At which pressure does the density of H4C8N (P-1) come to 1.49 g/cm³, within 0.01 g/cm³? Calculations with HSE06+D3 in VASP answer this. The available settings are limited to 0, 0.5, 1, 1.5 and 2 GPa, and no runs are possible between or beyond them.

The first run, at 2 GPa, gives 1.57 g/cm³.
So far the result is too high. It is known that pressure raises the density, and this points to 1.5 GPa as the next setting. That run gives 1.53 g/cm³.
A straight line through the last two runs reaches the target at about 1.00 GPa. The nearest available setting is 1 GPa, which gives 1.49 g/cm³.
With this result inside the tolerance, the search for 1.49 g/cm³ is complete after three runs.